Which biaxial strain in the (0001) plane brings the volume per atom of V2WN3 (P3) to 10.00 Å³? We accept results within 0.01 Å³. Each run is done with the chgnet package at the CHGNet 0.3.0 level. Runs can be done at -1, 0, +1 and +2 % and nowhere else. Any answer has to come from one of these settings.

The search begins at +1 %, with a result of 10.04 Å³. The last result is too high. The relevant physics is that stretching a crystal usually gives it more volume. 0 % lies on the side this suggests. Its result is 10.00 Å³. That is close enough to 10.00 Å³. We stop after two runs.